The maximum gap near the Fermi level of SnO (Pmn2_1) should reach 1.14 eV, within 0.04 eV. The share of Sn replaced by Bi needed for this is found by PBE+D3(BJ) calculations in Quantum ESPRESSO 7.5. Only the settings 0, 6.25, 12.5 and 25 % are accessible to the calculations.

A first run at 12.5 % gives 1.04 eV.

This lies below the target. To find the direction, a second run is made at 25 %, which gives 0.55 eV.

The direction was wrong. A run on the other side, at 6.25 %, gives 1.14 eV.

The result meets the target of 1.14 eV within tolerance, so the search stops here, after three runs.